### Search over biaxial strain in the (100) plane for the wanted electronic permittivity of LaClO (P4/nmm)

The question for LaClO (P4/nmm) is at which biaxial strain in the (100) plane its electronic permittivity reaches 4.294, within 0.008. We are answering it with PBE calculations in VASP. We can carry out the calculations at 0, +1.5, +3 and +4.5 %, and at no other settings.

First up is the run at +1.5 %, which gives 4.248. That is too low, and one run doesn't tell us which way to go, so we tried +3 % next. It gives 4.197. Following a straight line through the last two runs, the target should be near +0.1 %. At 0 %, the nearest setting available, we get 4.296. That is within the tolerance, so the search ends here after three runs.